Which of 9 point defects in crystals that contain arsenic has a maximum gap near the Fermi level of 0.5 eV, within 0.1 eV? Candidates are calculated one after another with HSE06 in the unnamed plane-wave code.

Values of change in volume per atom already calculated for the candidates are collected in the following table.

| candidate | crystal structure | defect | change in volume (%) |
|---|---|---|---|
| MgSnAsP | I2_12_12_1 | Te-doped, cell of 32 atoms | 1.8 |
| InAs | wurtzite | Ga-doped, cell of 36 atoms | -1.2 |
| Al3InBAs5 | R3m | Ga-doped, cell of 40 atoms | -1.2 |
| AlAs | zinc blende | 3.7% Bi | 1.3 |
| Mg2BiAsO6 | Cmcm | S-doped, cell of 40 atoms | 3.5 |
| Ba2ZnAsN | P2_1/m | Cu-doped, cell of 40 atoms | -0.3 |
| Zn2GeSnAs4 | I-4 | In-doped, cell of 40 atoms | -0.1 |
| BaNi2As2O8 | R-3 | Ir-doped, cell of 52 atoms | 0.8 |
| Ag3AsS4 | Pmn2_1 | 25% Bi | 2.5 |

Among point defects in crystals that contain arsenic, a larger change in volume per atom has mostly been found together with a larger maximum gap near the Fermi level in earlier calculations, and the search is guided accordingly. First, Cu-doped Ba2ZnAsN is calculated. Its maximum gap near the Fermi level is 1.0 eV. Too high. A smaller change in volume per atom is chosen next, that of Ga-doped InAs (-1.2 %), which yields 0.4 eV. The crystal sought is thus identified after two runs.